I looked for the biaxial strain in the (110) plane at which Cd2TeSe (P-4m2) has a volume per atom of 31.718 Å³, allowing 0.040 Å³ either way, using r2SCAN in VASP. The calculations can only be carried out at -3.6, -2.4, -1.2 and 0 %, so the answer is limited to these settings.

I began at 0 %, which gave 31.986 Å³. With the result too high, I relied on the fact that stretching a crystal usually gives it more volume. That points towards -1.2 %, which gave 31.737 Å³. As this is within the tolerance, no further runs were needed. The search took two runs in total.